For Cu6RhIr (P-6m2), the biaxial strain in the (0001) plane giving a density of 10.868 g/cm³, with a tolerance of 0.010 g/cm³, was searched for. The calculations were carried out at the PET-OMat-S level using UPET 0.3.1. No runs can be carried out except at 0, +0.8, +1.6 and +2.4 %.

Initially, +1.6 % was used, and 10.971 g/cm³ was obtained.

So far the result is too high. It is known that stretching a crystal usually lowers its density. Accordingly, +2.4 % is chosen as the next setting, and 10.873 g/cm³ is obtained.

The target of 10.868 g/cm³ is thus met within the tolerance, and the search is ended after two runs.